The task is to find, among 15 crystals of space group Imm2 that contain selenium, one with a minimum optical phonon frequency of 63.2 cm⁻¹ within 1.0 cm⁻¹. Each candidate is calculated in turn with Stillinger-Weber in LAMMPS.

The table gives the known mean atomic mass of the candidates:

```
candidate,mean atomic mass (u)
Hg5Te2Se2S,144.82
Zn5Te2Se3,81.90
ZnCd4Se2S3,76.91
Zn4CdTe4Se,96.33
ZnCd4Te3Se2,105.58
ZnCd2Hg2Se5,108.62
Zn5Te4Se,91.63
Hg3SeS2,124.14
ZnHg2SeS2,101.61
Hg7SeS6,119.68
Cd5Te2Se2S,100.73
Zn3CdHgSe5,90.40
CdHg2Te2Se,141.29
ZnHg2Te2Se,133.46
Zn3TeSe2,80.28
```

Earlier results for crystals of space group Imm2 that contain selenium show that those with a higher mean atomic mass mostly have a lower minimum optical phonon frequency. This guides the choice of the next candidate.

Starting with Hg3SeS2, the result is 59.6 cm⁻¹. Too low. Next is Hg7SeS6, chosen for its lower mean atomic mass of 119.68 u, and it gives 32.7 cm⁻¹. This is a step in the wrong direction: Hg7SeS6 does not follow the rule of thumb, showing that mean atomic mass is not the only factor. The search continues. Since the value is too low, the search moves to a lower mean atomic mass. The choice is ZnCd4Se2S3 (76.91 u), which gives 67.6 cm⁻¹. A straight line through the last two results puts the target at a mean atomic mass of about 82.30 u. Of the crystals left, Zn5Te2Se3 comes nearest (81.90 u) and gives 62.6 cm⁻¹. Match found. The search is complete after four runs.